At which biaxial strain in the (001) plane does the mean nearest-neighbour distance of Li4NbCu3O8 (C2/m) come to 1.9993 Å, within 0.0010 Å? The question is addressed by calculations with PBEsol, carried out in the unnamed code. Runs can be carried out at 0, +1.5, +3 and +4.5 %, and at no other settings.

A first calculation is made at 0 % and gives 1.9795 Å. Given that stretching a crystal usually moves its atoms apart, and that the present value is too low, the setting +1.5 % follows. Its result is 1.9903 Å. According to a linear estimate from the last two runs, the target lies at about +2.8 %. A run at the nearest available setting, +3 %, gives 1.9994 Å. With this value inside the tolerance, no further runs are needed.